This section searches 9 crystals that contain chlorine for a band gap of 1.685 eV, with a tolerance of 0.100 eV. The calculations use LDA in ABINIT and proceed candidate by candidate. A separate relaxation with PBE supplied the crystal structures.

The candidates and their known mean atomic masses appear in the table.

```
candidate     structure  mean atomic mass (u)
In2Tl2IBr2Cl       P4mm                120.07
CsClO3              R3m                 43.27
RbMgCl3        P6_3/mmc                 43.22
CsMgCl3        P6_3/mmc                 52.71
CsPbBr2Cl        P4/mmm                107.07
RbClO3              R3m                 33.78
CsRbMg2Cl6        P-6m2                 47.97
CsRbCl2O6           R3m                 38.53
InTlBrCl           P4mm                108.64
```

Among crystals that contain chlorine, a higher mean atomic mass has in earlier results mostly gone together with a smaller band gap. The search draws on this tendency.

The first candidate is RbClO3. Its band gap comes out as 5.180 eV.

Too high a result points to a crystal with a higher mean atomic mass. The choice is InTlBrCl, with 108.64 u. It yields 1.576 eV.

By a linear estimate from the last two results, the target corresponds to a mean atomic mass near 106.38 u. The closest remaining candidate is CsPbBr2Cl (107.07 u), which yields 1.654 eV.

CsPbBr2Cl meets the target of 1.685 eV with 1.654 eV, after three runs.